We used SIESTA with LDA to work out which number of layers gave GaTe (P6_3/mmc) an electron affinity of 4.33 eV, allowing 0.02 eV either way. All the crystal structures had been relaxed beforehand with PBE+D3(BJ), and those were the structures the calculations used. Only the settings 1, 2, 3 and 4 layers are admissible for the calculations.

At 2 layers, the starting point, the calculation gave 4.21 eV. The value so far was too low. One point could not tell us the direction, so a second run at 1 layer was needed, and it gave 3.92 eV. We had gone in the wrong direction, so we turned around and ran at 4 layers, which gave 4.38 eV. With the target caught between the runs at 2 layers and 4 layers, the next step was 3 layers, between them. The result was 4.33 eV. This result was close enough to the target of 4.33 eV, and the search ended after four runs.